**Target volume per atom across crystals that contain palladium**

Which of 13 crystals that contain palladium has a volume per atom of 9.77 Å³, within 0.70 Å³? The volume per atom is calculated with PBEsol in VASP 6.6.1, one candidate at a time.

The candidates and their known mean atomic masses:

| candidate | mean atomic mass (u) |
|---|---|
| CdPd2Pt (C2/m) | 130.1 |
| FeCo2Pd (P2_1/m) | 70.0 |
| Co5Pd (R32) | 66.8 |
| CaPdH3 (cubic perovskite) | 29.9 |
| Mn2CoPdGe2 (P-6m2) | 70.1 |
| BaCaPd4As4 (I4/mmm) | 90.3 |
| Lu2Pd2Sn (P4/mbm) | 136.3 |
| SrPdAs (P6_3/mmc) | 89.7 |
| PdC6 (P6/mmm) | 25.5 |
| La2PdPtBi2 (R3m) | 166.2 |
| FePd2Pt (Pmmm) | 115.9 |
| LiPd (R-3m) | 56.7 |
| CsKPdCl4 (Imma) | 60.0 |

In earlier results for crystals that contain palladium, those with a higher mean atomic mass mostly have a larger volume per atom. The choice of candidate follows this trend.

Candidate one is Mn2CoPdGe2, at 12.95 Å³.

Above the target. Next is LiPd, whose mean atomic mass is lower at 56.7 u, giving 13.49 Å³.

The value of LiPd went the wrong way, so the mean atomic mass does not settle the result on its own. The search continues. A lower mean atomic mass should lower the result, so CaPdH3 (29.9 u) follows and gives 9.95 Å³.

With this result, the crystal sought is found after three runs.